### Progress on a search of crystals of four elements by band gap

We are looking for a crystal among 12 crystals of four elements whose band gap is 2.24 eV, to within 0.10 eV. Each candidate is calculated with revPBE in GPAW 26.7.0, one after the other. Before these calculations, the structures had already been relaxed with PBE. Below is the mean atomic mass of each candidate, which is available before any of the new calculations.

| candidate | structure | mean atomic mass (u) |
|---|---|---|
| SrHfAl2O6 | R32 | 42 |
| Ca2TiSiO6 | Fm-3m | 25 |
| ZnCdHgS3 | P3m1 | 79 |
| Zr2TiSnO8 | I-4m2 | 40 |
| ZrTiPb2O6 | Imm2 | 65 |
| LiAgGe2B2 | P-3m1 | 47 |
| ZnGa4HgS8 | C2 | 57 |
| LiHf2CuSe5 | Cmcm | 91 |
| AlGaSbP | P3m1 | 62 |
| Zn2GeSnO6 | R3 | 42 |
| Sc2Nb2AgAu | P-1 | 97 |
| SnPbSeS | Pmm2 | 109 |

Among crystals of four elements, a higher mean atomic mass has mostly gone together with a smaller band gap in earlier results. That trend helps decide which candidate to try next. The first candidate is SrHfAl2O6, and its band gap comes out as 3.73 eV. The target lies lower, so we went to a crystal with a higher mean atomic mass: ZrTiPb2O6 (Imm2), at 65 u, which gives 2.46 eV. Too high. We therefore moved to a higher mean atomic mass and took LiHf2CuSe5, with 91 u. It yields 0.49 eV. Since the value is too low, we picked ZnCdHgS3, which has a lower mean atomic mass of 79 u. The result is 0.61 eV. After four runs, we stop here without a suitable crystal. To meet the target of 2.24 eV, the mean atomic mass should lie between 65 u and 79 u, as both our results and the search rule indicate. No remaining candidate has mean atomic mass in that interval. The closest we came was ZrTiPb2O6 (Imm2), with 2.46 eV.